We search among 11 crystals of the CsCl type for one with an elastic constant C44 of 50.24 GPa. A difference of 4.00 GPa is allowed. Each candidate is calculated in turn with PW91 in VASP.

The volume per atom of every candidate is known from earlier calculations. Here they are.

\begin{tabular}{lr}
\hline
candidate & volume per atom (Å³) \\
\hline
FeRu & 12.89 \\
MgAu & 18.07 \\
GaRu & 13.94 \\
TiRu & 14.63 \\
AlNi & 12.09 \\
MgAg & 18.50 \\
AlCo & 11.58 \\
HfRu & 17.09 \\
TaNb & 18.35 \\
AlFe & 11.86 \\
AlRu & 13.59 \\
\hline
\end{tabular}

Among crystals of the CsCl type, a larger volume per atom mostly goes with a lower elastic constant C44. Earlier results show this. It guides our choice.

We begin with TaNb and obtain 41.71 GPa. The value is below the target. Next comes HfRu, whose volume per atom is smaller at 17.09 Å³. The result is 76.95 GPa. A linear estimate through the two most recent results gives a volume per atom of about 18.05 Å³. Of the candidates still available, MgAu lies nearest at 18.07 Å³, and its result is 48.55 GPa. The result is close enough to 50.24 GPa, and the search stops here.